At which biaxial strain in the (0001) plane does the strain normal to the plane of GaAlP2 (P3m1) come to 0.859 %, within 0.080 %? Calculations with PET-MAD-S 1.6 in UPET are used to answer this. Runs are possible at -2, -1, +1 and +2 % only, so the answer has to be one of these settings.

At -1 %, the first run yields 0.400 %.
So far the result is too low, and because a crystal that is stretched in a plane usually gets thinner across it, the search moves to -2 %. There the calculation gives 0.813 %.
That run, at -2 %, reaches 0.813 % and so meets the target. In total, two runs were needed.